# Target mean nearest-neighbour distance for CuSe (P6_3/mmc): search over the pressure

At which pressure does the mean nearest-neighbour distance of CuSe (P6_3/mmc) reach 2.32 Å, within 0.01 Å? We answer this with PET-OMAD-S calculations in UPET. The available settings are 0, 3, 6 and 9 GPa. No other settings can be run.

The first run, at 0 GPa, gives 2.34 Å. So far the value is too high. We know that pressure usually brings the atoms closer together. The search therefore moves to 6 GPa and obtains 2.29 Å. From a straight line through the last two points, the target lies at about 2.4 GPa. The run at 3 GPa gives 2.32 Å. This lies within the tolerance. The search stops here, after three runs.